To find the strain along [0001] under uniaxial stress that brings the transverse strain of LiFeC2O6 (R32) to 0.15 % within 0.01 %, a series of PBE calculations was run in VASP 6.6.1. Calculations are, however, available only at -1.5, -0.75, +0.75 and +1.5 %, so the answer must be drawn from these settings alone.

The calculation at −0.75 % returns 0.07 %.

−1.5 % is the setting taken next. The reasoning is straightforward: the value is at present too low, and a crystal that is stretched in one direction usually shrinks across it. At −1.5 % the calculation gives 0.15 %.

This falls within the tolerance, and the search concludes after two runs.